Screening crystals that contain bismuth by maximum zone-centre phonon frequency without LO shift

This part of the data set looks for a crystal among 11 crystals that contain bismuth whose maximum zone-centre phonon frequency without LO shift is 208 cm⁻¹, to within 20 cm⁻¹. Candidates are calculated one after the other with PET-OMat-S in UPET. Before any calculation of the target property, the mean atomic mass of every candidate was already available, as listed below.

| candidate | structure | mean atomic mass (u) |
|---|---|---|
| ZnCdBi4 | F222 | 168.95 |
| MnFeBi2O6 | R3 | 62.47 |
| NiBiO3 | P4mm | 63.13 |
| TaPb2BiO6 | Fm-3m | 90.03 |
| BiSb3Te5Se | Cm | 129.12 |
| AlGaBi2 | I-42d | 128.67 |
| BiSb | P4/mmm | 165.37 |
| Y2GaBBi4 | P3m1 | 136.78 |
| NaGe2BiP4 | I-4 | 62.64 |
| NiPdBi2 | P-3m1 | 145.77 |
| Cd3BiAs2N | P-6m2 | 101.44 |

Since earlier results for crystals that contain bismuth show that those with a higher mean atomic mass mostly have a lower maximum zone-centre phonon frequency without LO shift, the mean atomic mass served as a guide in choosing the next candidate.

1. For TaPb2BiO6, the first crystal tried, the result is 793 cm⁻¹.
2. To bring the value down, the search turns to ZnCdBi4, which has a higher mean atomic mass of 168.95 u. Its result is 127 cm⁻¹.
3. The last two results, joined by a straight line, point to a mean atomic mass of about 159.35 u. Since BiSb comes nearest among those left, with 165.37 u, it is calculated next and gives 64 cm⁻¹.
4. With BiSb, the result moved the wrong way despite the rule of thumb, so other factors besides the mean atomic mass play a part. The search is continued. To bring the value up, the search turns to Y2GaBBi4, which has a lower mean atomic mass of 136.78 u. Its result is 427 cm⁻¹.
5. A linear estimate from the last two results suggests a mean atomic mass of about 154.03 u. Among the crystals not yet calculated, NiPdBi2 is the closest, at 145.77 u, and its result is 198 cm⁻¹.

With this the search ended, since this crystal meets the target of 208 cm⁻¹, after five runs in total.